For Al2GaAsP2 (P3m1) we set out to find the biaxial strain in the (10-10) plane at which its density reaches 3.35 g/cm³, within 0.01 g/cm³, by calculation with GFN1-xTB in tblite. The set of settings we were able to run comprises -3, -1.5, 0, +1.5 and +3 % and nothing else.

The first run, at 0 %, gave 3.29 g/cm³.

Since stretching a crystal usually lowers its density, and the value found so far was too low, the search shifted to −1.5 %, where the result was 3.35 g/cm³.

That is close enough to the target of 3.35 g/cm³, and no further runs were needed.